Identifying a crystal with a set formation energy among crystals that contain sodium

One at a time, 11 crystals that contain sodium are calculated with MACE-MPA-0 in MACE until one gives a formation energy of -1.879 eV/atom within 0.080 eV/atom.

As a starting point, the table below gives the mean nearest-neighbour distance of each candidate from earlier calculations.

| candidate | mean nearest-neighbour distance (Å) |
|---|---|
| Na2CO3 (C2/m) | 1.70 |
| NaCd3 (Fm-3m) | 3.12 |
| NaLaTi2O6 (I-42m) | 2.08 |
| KBaNaSnO4 (P-1) | 2.28 |
| NaNbO3 (Amm2) | 2.02 |
| NaLiCu2Se2 (Immm) | 2.42 |
| Na2ICl (R-3m) | 3.02 |
| NaBiO3 (R3c) | 2.16 |
| NaLaSn2O6 (I-42m) | 2.16 |
| Na3SeS2 (P4/mmm) | 2.94 |
| NaMg4As2P (P4/mmm) | 2.76 |

For crystals that contain sodium, earlier results show that a larger mean nearest-neighbour distance mostly goes with a higher formation energy. This trend guides the choice of the next candidate.

1. The first candidate, NaNbO3, gives a formation energy of -2.569 eV/atom.
2. Next is NaLiCu2Se2, whose mean nearest-neighbour distance of 2.42 Å is larger. Its result is -0.536 eV/atom.
3. A smaller mean nearest-neighbour distance is needed, and NaLaTi2O6 (2.08 Å) is calculated next, returning -3.180 eV/atom.
4. A straight line through the last two results puts the target at a mean nearest-neighbour distance of about 2.25 Å. Closest among those left is KBaNaSnO4 (2.28 Å), which gives -1.888 eV/atom.

This identifies the crystal sought, which concludes the search.